Finding the biaxial strain in the (0001) plane that gives Zn2SeS (P3m1) a chosen mean nearest-neighbour distance

The aim is to find the biaxial strain in the (0001) plane that brings the mean nearest-neighbour distance of Zn2SeS (P3m1) to 2.3806 Å within 0.0010 Å. We calculate this with Stillinger-Weber in LAMMPS 22 Jul 2025. We compute this quantity only at -1.6, -0.8, 0, +0.8 and +1.6 %.

Starting at −0.8 %, we obtain a value of 2.3774 Å.

With the current value too low, we turn to 0 %, because stretching a crystal usually moves its atoms apart. This run yields 2.3823 Å. No setting meets the tolerance. The target of 2.3806 Å lies between the results for the neighbouring settings −0.8 % and 0 %, but neither falls close enough. The closest is 0 %, with 2.3823 Å, and a straight line between the two results reaches the target at about −0.28 %.